# In search of the right pressure: the band gap of SiO2 (rutile)

The aim here is to find the pressure at which SiO2 (rutile) attains a band gap of 7.54 eV, to within 0.03 eV. The answer comes from calculations with HSE06, run in Quantum ESPRESSO. Before these calculations, the structures were relaxed with a different method, PBE. Calculations are available only at the following settings: 0, 3, 6, 9 and 12 GPa.

Starting at 12 GPa gives a value of 7.86 eV. With the extreme setting of the first run giving too high a result, every remaining candidate lay on a single side of it. Of these, 6 GPa was tried next, and the calculation returned 7.54 eV. The value is acceptably close to 7.54 eV, and no further runs are required.